The strain normal to the plane of ZrHf4Ti3O4 (Cm) is to reach -0.5 %, within 0.1 %, by choice of the biaxial strain in the (010) plane. Runs use r2SCAN in VASP 6.6.1. Calculations can be run at -1.6, -0.8, +0.8 and +1.6 % only.

First run at -1.6 %: 1.1 %.

So far the result is too high, and because a crystal that is stretched in a plane usually gets thinner across it, the search moves to -0.8 %: 0.5 %.

The last two runs, joined by a straight line, put the target at about +0.53 %. The run at +0.8 %, nearest available, gives -0.5 %.

That is close enough to the target, so the search stops here.